Calculations with LDA in SIESTA 5.4.2 are used to find the pressure that brings the density of PbTiO3 (P4mm) to 9.20 g/cm³, within 0.04 g/cm³. Calculations are available only at the following settings: 0, 5, 10 and 20 GPa.

At 0 GPa, the first run yields 8.39 g/cm³. Because pressure raises the density and the value so far is too low, 5 GPa is the setting to try next. It gives 8.66 g/cm³. Moving further in the same direction, the run at 10 GPa gives 8.87 g/cm³. By a linear estimate, the target lies at about 17.9 GPa. The next run uses the nearest available setting, 20 GPa, and gives 9.22 g/cm³. The value falls inside the tolerance around the target, 9.20 g/cm³, and the search ends.

The runs described above are listed below in the order in which they were made.

\begin{tabular}{lr}
\hline
pressure (GPa) & density (g/cm³) \\
\hline
0 & 8.39 \\
5 & 8.66 \\
10 & 8.87 \\
20 & 9.22 \\
\hline
\end{tabular}